The question is at which share of K replaced by Ag the mean nearest-neighbour distance of K (fcc) reaches 3.48 Å, within 0.09 Å. I answer it with PBEsol calculations in Quantum ESPRESSO 7.5. My runs are limited to 0, 25, 50, 75 and 100 %.

At 25 % the result is 3.97 Å.

The value is above the target. With only one point I cannot tell which way to move, so I ran a second calculation at 75 %, which gives 3.09 Å.

From the last two runs, a linear estimate points to about 53 %, so I chose 50 % as the nearest available setting. It gives 3.45 Å.

This value is acceptable, and I stopped the search.